Targeting a given net spin moment per atom within crystals that contain iron

The candidates are 13 crystals that contain iron, and the target is a net spin moment per atom of 1.768 μB, within 0.060 μB. Calculations with PBE in the unnamed plane-wave code treat them one at a time.

Values of the density of states near the Fermi level, known from earlier calculations, are given for each candidate in the table below.

| candidate | structure | DOS within 0.2 eV of the Fermi level (states/eV per atom) |
|---|---|---|
| SrZrFe2O6 | P4/mmm | 0.5 |
| FeCoNi | P3m1 | 1.2 |
| Fe4Pd3 | R-3m | 1.0 |
| FeCuSO | P3m1 | 0.6 |
| FeNiPd2O4 | C2/m | 0.7 |
| Fe2PdPt | Pmmm | 0.7 |
| FeCoPt2 | F-43m | 1.0 |
| Fe2CoNiB4 | Pm | 0.5 |
| ZnFeSn8 | C222 | 0.5 |
| V2MnFe | P4/mmm | 0.9 |
| Fe2NiPt | P2/m | 0.9 |
| Fe5Ni | R-3m | 0.9 |
| FeNi | Cccm | 1.0 |

Among crystals that contain iron, a higher density of states near the Fermi level mostly goes with a larger net spin moment per atom, according to earlier results. The search uses this trend to pick the next candidate.

First, Fe2CoNiB4 is calculated, giving a net spin moment per atom of 0.169 μB.

The value is too low, which points to a higher density of states near the Fermi level. The next candidate, Fe4Pd3 at 1.0 states/eV per atom, gives 1.758 μB.

The search therefore ends here, with this crystal as the one sought.